Tuning the density of AlNi3 (Cu3Au type) through the pressure

The aim is to find the pressure at which the density of AlNi3 (Cu3Au type) reaches 8.15 g/cm³, within 0.03 g/cm³. Calculations with PBEsol in VASP are used to answer this. At settings other than 0, 4, 8, 12 and 16 GPa, no runs could be done.

The first run, at 0 GPa, gives 7.74 g/cm³.
Up to this point the value was too low. It is known that pressure raises the density, so the search moved to 8 GPa and obtained 8.03 g/cm³.
A linear estimate from the last two runs puts the target at about 11.3 GPa, so the next run is at 12 GPa, the nearest setting available. It gives 8.16 g/cm³.
The result lies close enough to 8.15 g/cm³ to count as a match, and the search stopped here.